Screening crystals that contain cadmium by formation energy

Calculations in MACE 0.3.16 with MACE-MPA-0 give the formation energy of one candidate at a time. The search covers 15 crystals that contain cadmium. The target is -1.36 eV/atom, within 0.08 eV/atom. Earlier calculations give the volume per atom of each candidate. The table lists them.

| candidate | structure | volume per atom (Å³) |
|---|---|---|
| ZnCdO2 | Pmn2_1 | 14.442 |
| Zn3Cd2O5 | R3m | 14.128 |
| MgZnCd2S4 | P3m1 | 23.936 |
| Al3InCd2O8 | Cm | 11.765 |
| ZnCd2Ag4Pd | R-3m | 17.917 |
| CaCd2SbP | P3m1 | 26.243 |
| MgZnCd2O4 | P-4m2 | 14.496 |
| Ga2CdBi2 | Cmmm | 27.616 |
| ZnBeCdSe3 | P3m1 | 23.538 |
| CaAlCd | P-62m | 24.215 |
| MgCd2SnO4 | Pmm2 | 16.610 |
| Mg3Zn2Cd3O8 | Pmm2 | 11.321 |
| MgZnCd2TeSe3 | P1 | 29.208 |
| SrCdO2 | P4/mmm | 15.574 |
| InCd2Pd | F-43m | 19.882 |

The choice is guided by earlier results. In crystals that contain cadmium, a larger volume per atom mostly comes with a higher formation energy. We start with CaCd2SbP. The result is -0.49 eV/atom. Too high. We move to a smaller volume per atom and pick InCd2Pd (19.882 Å³). The result is -0.15 eV/atom. This goes against the rule of thumb. InCd2Pd moved the result away from the target. Other factors matter besides volume per atom. The search continues. Since the value is too high, we pick Mg3Zn2Cd3O8 with its smaller volume per atom (11.321 Å³) and obtain -1.80 eV/atom. By a straight line through the last two points, the target needs a volume per atom near 13.604 Å³. Zn3Cd2O5 is closest, at 14.128 Å³, and gives -1.36 eV/atom. That is close enough to -1.36 eV/atom. The search ends after four runs.